**Picking one of the crystals that contain calcium by its mean nearest-neighbour distance**

The goal is to find which of 12 crystals that contain calcium has a mean nearest-neighbour distance of 2.013 Å, within 0.040 Å. The mean nearest-neighbour distance is calculated with MACE-MPA-0 in MACE 0.3.16, one candidate at a time. The table below shows the known mean atomic mass of each candidate.

| candidate | mean atomic mass (u) |
|---|---|
| CaS (P6_3/mmc) | 36.07 |
| Sr3Ca5 (I4/mmm) | 57.91 |
| CaTiRu2O6 (R32) | 38.61 |
| CaZn2SbAs (P3m1) | 73.50 |
| CaZrMoO6 (P312) | 35.92 |
| Ca3VBiO7 (I4mm) | 41.01 |
| SrCaTi2O6 (R3m) | 31.94 |
| CaY2Se4 (spinel) | 76.25 |
| CaZnCu4 (P-6m2) | 59.94 |
| SrCaNbGaO6 (I-4) | 38.63 |
| Ca2CuSbO4 (P4/mmm) | 41.18 |
| CaCdPb (P-62m) | 119.90 |

Earlier results for crystals that contain calcium show a trend. Those with a higher mean atomic mass mostly have a larger mean nearest-neighbour distance. We use this to guide the choice. The first crystal to be calculated is Sr3Ca5. It gives 4.046 Å. This result is too high. So the next candidate should have a lower mean atomic mass. I chose SrCaTi2O6, with a mean atomic mass of 31.94 u. It gives 2.019 Å. The target of 2.013 Å is met within the tolerance. The search over crystals took two runs.